Which of 13 crystals that contain aluminium comes to a minimum direct gap of 3.52 eV, within 0.10 eV? Calculations with r2SCAN in the unnamed code, made one candidate at a time, answer this.

The mean atomic mass of each candidate is already known and is listed below.

```
candidate,mean atomic mass (u)
LuZr2AlO7 (Imma),45.13
Al2B4Sb2As3P (Cm),49.71
ScAlN2 (Pmmn),24.99
Al5GaAs3P3 (P3m1),43.53
AlGaIn2Se6 (Cm),80.02
HfAl2PbO6 (P4/mmm),53.56
AlB2Sb3 (C222_1),68.98
AlGa2In3N6 (P31m),49.58
NbAlO4 (P-4m2),30.65
Al5InP6 (C222),36.30
NaAlO2 (R-3m),20.49
LaYAl2O6 (P-3m1),37.78
ScAl5N6 (P3m1),21.99
```

In earlier results for crystals that contain aluminium, those with a higher mean atomic mass mostly had a smaller minimum direct gap. I relied on this when choosing the next candidate.

1. A first calculation for NaAlO2 gave 5.91 eV.
2. This is too high, so I turned to a crystal with a higher mean atomic mass: LuZr2AlO7, whose mean atomic mass is 45.13 u. It gave 1.65 eV.
3. A straight line through the last two results put the target at a mean atomic mass of about 34.31 u. Of the remaining candidates, Al5InP6 came nearest (36.30 u) and gave 1.98 eV.
4. With the result too low, a lower mean atomic mass was called for, and ScAl5N6 (21.99 u) came next, giving 3.43 eV.

With this result inside the tolerance, this crystal is the one sought, found after four runs.